### Searching among crystals that contain silicon for a given formation energy

The search concerns 11 crystals that contain silicon. The aim is to find one with a formation energy of -0.6473 eV/atom ± 0.1000 eV/atom, calculating the candidates one at a time with PBEsol in VASP. Earlier calculations give the volume per atom for every candidate. The values are as follows.

```
candidate,structure,volume per atom (Å³)
Sr3Ga3Si2GeH3,R3,18.3
Ca6SiSnO2,P4/mmm,21.0
Hf2SiGeO8,Cmm2,10.4
Pd5Ru2Si2Ge2,P3m1,14.9
TiPdSi2,Pmc2_1,14.5
MgNi4Si2Pb,P-6m2,13.6
Ti2SiGeO8,I-4m2,10.1
La2Si2O7,Cmc2_1,11.3
SiSn3O8,P2/m,11.1
AlCo2Si2,P-3m1,12.0
LuY3Si6N8O6,Cm,11.6
```

Among crystals that contain silicon, a larger volume per atom has mostly gone with a higher formation energy in earlier results. The choice of candidates follows this.

The calculation for Hf2SiGeO8, the first candidate, yields -2.8569 eV/atom. This is too low, so a crystal with a larger volume per atom is next: Sr3Ga3Si2GeH3, with 18.3 Å³. It gives -0.4901 eV/atom. A value above the target calls for a smaller volume per atom. The choice is TiPdSi2, whose volume per atom is 14.5 Å³, and its result is -0.5591 eV/atom. This crystal fulfils the condition. The search ends after three runs.